The aim is to find, among 11 crystals of space group P1, a crystal whose band gap comes to 1.220 eV within 0.200 eV. The band gap of one candidate at a time is calculated with HSE06 in VASP. The crystal structures used here had already been relaxed with PBEsol before these calculations were run.

Before any calculation of the target property, the mean atomic mass of every candidate was already available, as listed below.

| candidate | mean atomic mass (u) |
|---|---|
| Ge5Te2Se2S | 80.84 |
| SiGe2SnO8 | 35.00 |
| Cd10Hg2Te10SeS | 121.35 |
| La2YScBe4O10 | 33.76 |
| Ti2SiGeN4O2 | 28.45 |
| YSc2AlN4 | 32.73 |
| Li2Sb2Se3S | 65.80 |
| AlGaInSb3 | 96.13 |
| Ru2Os2GeSn3 | 126.42 |
| Si3GeAs4O2 | 48.86 |
| Hf2Sn2SeS7 | 74.82 |

In earlier results for crystals of space group P1, a smaller band gap mostly appears together with a higher mean atomic mass, and the search used this relation to decide which candidates to calculate.

A first calculation, for AlGaInSb3, returns 0.000 eV. The result is too low. A crystal with a lower mean atomic mass is chosen next, namely Hf2Sn2SeS7, with 74.82 u, and the calculation gives 0.666 eV. The last two results, joined by a straight line, point to a mean atomic mass of about 57.09 u. Since Si3GeAs4O2 comes nearest among those left, with 48.86 u, it is calculated next and gives 1.394 eV. With this the search ended, since this crystal meets the target of 1.220 eV, after three runs in total.